For AlH3 (R-3c), the aim is a transverse strain of 0.61 %, within 0.05 %. The question is what strain along [0001] under uniaxial stress gets there, and PBE calculations in GPAW 26.7.0 answer it. The calculations can only be run at a fixed set of settings: -2, -1, +1 and +2 %.

Starting at +2 %, the calculation gives -0.51 %.

The result so far is too low, and physics points the way: a crystal that is stretched in one direction usually shrinks across it. Moving accordingly to -1 % gives 0.28 %.

The last two points, joined by a straight line, suggest about -2.3 %. Taking the nearest setting, -2 %, the result is 0.58 %.

That meets the target within the tolerance, so no further runs are needed.

Here are all of those runs side by side, in the order in which they were carried out.

| strain (%) | transverse strain (%) |
|---|---|
| 2 | -0.51 |
| -1 | 0.28 |
| -2 | 0.58 |